For In2AsP (Pm), we look for the biaxial strain in the (001) plane that brings the density to 5.24 g/cm³, allowing a tolerance of 0.01 g/cm³. Each run is a PBEsol calculation in VASP. We are restricted here to a fixed set of settings, namely -0.5, 0, +0.5 and +1 %.

Our starting point is 0 %. There the result is 5.20 g/cm³.

The result is too low. Physics helps with the next choice here: stretching a crystal usually lowers its density. Following this, we move to −0.5 %, which gives 5.24 g/cm³. That lies close enough to the target of 5.24 g/cm³, and the search is complete after two runs.